Which of 12 crystals of three elements had a density of 7.38 g/cm³, within 0.30 g/cm³? The density was calculated for one candidate at a time with SevenNet-0 in SevenNet 0.13.0. The table gives the mean atomic mass of each candidate, known in advance.

```
candidate          mean atomic mass (u)
YCo2Ge2 (I4/mmm)                  70.41
FeHgPt2 (P4/mmm)                 161.65
HfIrSi2 (Pmn2_1)                 106.72
YMnAs2 (P4/nmm)                   73.42
Nb3VO8 (Cmmm)                     38.14
ScCo2Si2 (I4/mmm)                 43.80
Nb3AsP2 (Imm2)                    69.26
Al4GeO8 (C2/m)                    23.73
K2AuF4 (C2/m)                     50.17
ZrHf3N4 (Pm-3m)                   85.34
MoSiGe (Cmcm)                     65.55
Zr2CO (Imma)                      52.61
```

The choice of candidates drew on a pattern seen earlier in crystals of three elements: where the mean atomic mass was higher, the density was mostly higher as well.

The calculation for ScCo2Si2, the first candidate, gave 5.31 g/cm³. The value was too low, pointing to a higher mean atomic mass. The next candidate, MoSiGe with 65.55 u, gave 7.47 g/cm³. This was the crystal in question, since its value lay within the tolerance of the target.